The strain along [0001] under uniaxial stress giving LaGaO3 (R-3c) a volume per atom of 12.14 Å³ (within 0.01 Å³) is sought. Each run uses PBE in VASP 6.6.1. Runs are available only at -0.75, 0, +0.75 and +1.5 %.

Run 1, at 0 %: 12.19 Å³. Value so far is too high. Since stretching a crystal usually gives it more volume, the next setting is -0.75 %, which gives 12.14 Å³. This is within the tolerance around the target of 12.14 Å³, so the search ends here after two runs.